## Strain normal to the plane of MgCd2HgS4 (I-42m) tuned by biaxial strain in the (001) plane

Goal: a strain normal to the plane of 0.71 % (within 0.10 %) for MgCd2HgS4 (I-42m), to be reached by adjusting the biaxial strain in the (001) plane. All runs used PET-OMat-S in UPET 0.3.1. Runs were possible only at -1, -0.5, +0.5 and +1 %.

A first calculation at -1 % gave 1.37 %.

Since the value was too high and a crystal that is stretched in a plane usually gets thinner across it, the setting was moved to +0.5 %. That run gave -0.69 %.

A straight line through the last two runs reached the target at about -0.52 %. The nearest available setting was -0.5 %, which gave 0.68 %.

That met the target within the tolerance. The search was closed after three runs.